At which thickness of a film with (001) faces does the work function of InP (rock salt) reach 4.988 eV, within 0.020 eV? We answer this with PBE calculations in GPAW with local orbitals. Only the settings 5.5, 8.3, 11.1 and 13.8 Å are available for runs.

The search begins at 8.3 Å, which gives 4.744 eV. The value is too low. With only one run we cannot yet tell which direction raises it, so a second run follows at 5.5 Å: 4.992 eV. So the answer is 5.5 Å, where the result is 4.992 eV. That took two runs.